Finding the pressure at which ZrTi3Nb2N6 (P3m1) reaches a target volume per atom

Target: a volume per atom of 10.029 Å³ (tolerance 0.020 Å³) for ZrTi3Nb2N6 (P3m1), to be reached by adjusting the pressure. Method PBE, code Quantum ESPRESSO. Calculations are limited to 0, 4, 8 and 12 GPa.

Run 1, at 0 GPa: 10.431 Å³. The search moves to 4 GPa, because the value is too high and pressure lowers the volume per atom. At 4 GPa the result is 10.286 Å³. A linear estimate from the last two runs puts the target near 11.1 GPa. The next run is at 12 GPa, the closest setting available, and gives 10.025 Å³. This matches the target within tolerance. Three runs in total.